## Finding the biaxial strain in the (001) plane that gives Fe (bcc) the wanted volume per atom

Goal: the biaxial strain in the (001) plane that brings the volume per atom of Fe (bcc) to 11.52 Å³, within 0.02 Å³. Each run is a calculation with PET-OMat-S in UPET 0.3.1. The calculations can be set up at 0, +1, +2 and +3 %, and at no other settings.

I start at +3 %, which gives 11.81 Å³. The value so far is too high. Since stretching a crystal usually gives it more volume, the next run moves to +2 %, which gives 11.67 Å³. A straight line through the last two runs reaches the target at about +0.9 %. The nearest available setting is +1 %, which gives 11.53 Å³. This meets the target of 11.52 Å³ within the tolerance, which ends the search.

The table below lists all runs described above, in the order in which they were made.

| strain (%) | volume per atom (Å³) |
|---|---|
| 3 | 11.81 |
| 2 | 11.67 |
| 1 | 11.53 |